# Biaxial strain in the (001) plane required for a target mean nearest-neighbour distance in TiAlNi4 (F-43m)

The question was at which biaxial strain in the (001) plane the mean nearest-neighbour distance of TiAlNi4 (F-43m) reached 2.44 Å, within 0.01 Å. It was answered with CHGNet 0.3.0 calculations in the chgnet package. Runs were available for -2.4, -1.6, -0.8 and 0 %, and only for these.

At 0 %, the starting point, the result was 2.48 Å.

It is known that stretching a crystal usually moves its atoms apart. With the value too high, -1.6 % was chosen next and gave 2.44 Å. This lay close enough to 2.44 Å, and the search was ended after two runs.